Tuning the electron affinity of SiC (wurtzite) by varying the thickness of a hydrogen-capped film with (10-10) faces

The aim of this part was to find the thickness of a hydrogen-capped film with (10-10) faces at which the electron affinity of SiC (wurtzite) reached 2.36 eV, within 0.03 eV. To answer this, calculations were run with PBEsol in GPAW. Calculations could be done only for the settings 5.3, 8, 10.7 and 13.3 Å, and no values between or beyond these were available.

The first run, at 5.3 Å, gave 1.78 eV. The value from the first run was too low, and that run had been made at one end of the range of settings. This left only settings on one side, and of these 10.7 Å was run next, giving 2.35 eV. As this was close enough to 2.36 eV, the search was finished.